We want to find the biaxial strain in the (100) plane at which MnGaGe (P4/nmm) has a volume per atom of 15.095 Å³, with a tolerance of 0.020 Å³. To do this, we run PBE calculations in GPAW 26.7.0 at several settings. The calculations can only be run at the following settings: -1, -0.5, 0, +0.5 and +1 %.

A first run at 0 % returns 15.219 Å³.

The result so far is too high. Since stretching a crystal usually gives it more volume, the next setting should lie on the side that corrects this, so we ran −1 %, which gave 15.082 Å³.

That is close enough to the target of 15.095 Å³, and no further runs were needed. In total the search took two runs.

For exactly 15.095 Å³, interpolation between the runs points to roughly −0.905 %.